Sought is the strain along [0001] under uniaxial stress at which CoSnO3 (R-3) has a volume per atom of 11.400 Å³ (within 0.009 Å³). Calculations with HSE06 in VASP are used for this. No settings other than -3, -2, -1 and 0 % are accessible for the runs.

At -2 %, a value of 11.269 Å³ is found in the first run.

Because stretching a crystal usually gives it more volume, a value that is too low indicates on which side the next setting should lie. The setting -1 % was taken and yielded 11.333 Å³.

A straight line through the last two runs reaches the target at about 0.0 %. The nearest available setting, 0 %, gives 11.397 Å³.

With this, the target of 11.400 Å³ is met within the tolerance, and the search is ended.